The energy above the bulk of sheets that contain iodine and a search for a set value

We look for a crystal among 8 sheets that contain iodine with an energy above the bulk of 0.284 J/m². A result within 0.010 J/m² counts. Each candidate is calculated on its own with PBE+D3(BJ) in the unnamed code.

For each candidate, the mean nearest-neighbour distance is already known from earlier calculations. The table shows these values.

<table>
<tr><th>candidate</th><th>form</th><th>mean nearest-neighbour distance (Å)</th></tr>
<tr><td>Y2GeI2</td><td>single layer</td><td>2.98</td></tr>
<tr><td>WPI</td><td>single layer</td><td>2.56</td></tr>
<tr><td>BiSbS2I2</td><td>single layer</td><td>2.76</td></tr>
<tr><td>SrIF</td><td>2 layers</td><td>2.81</td></tr>
<tr><td>Bi2I5Br</td><td>single layer</td><td>3.02</td></tr>
<tr><td>NbI2O</td><td>3 layers</td><td>2.34</td></tr>
<tr><td>PbI2</td><td>3 layers</td><td>3.24</td></tr>
<tr><td>Hg2AsI</td><td>2 layers</td><td>2.69</td></tr>
</table>

Among sheets that contain iodine, a larger mean nearest-neighbour distance mostly goes with a lower energy above the bulk. This is known from earlier results. It guided my choice.

First we calculate NbI2O. It gives 0.304 J/m². This is too high. So we pick a crystal with a larger mean nearest-neighbour distance: Hg2AsI, with 2.69 Å. It gives 0.317 J/m². The result for Hg2AsI moved away from the target. This goes against the rule of thumb. So mean nearest-neighbour distance is not all that counts. We continue the search. Since the result is too high, we look for a larger mean nearest-neighbour distance. BiSbS2I2 has 2.76 Å. Its result is 0.448 J/m². BiSbS2I2 did not behave as expected. Its result is further from the target. This shows that mean nearest-neighbour distance is not the only factor. We keep searching. Since the result is too high, we look for a larger mean nearest-neighbour distance. SrIF has 2.81 Å. Its result is 0.288 J/m². It meets the target within the tolerance. The search needed four runs to find this crystal.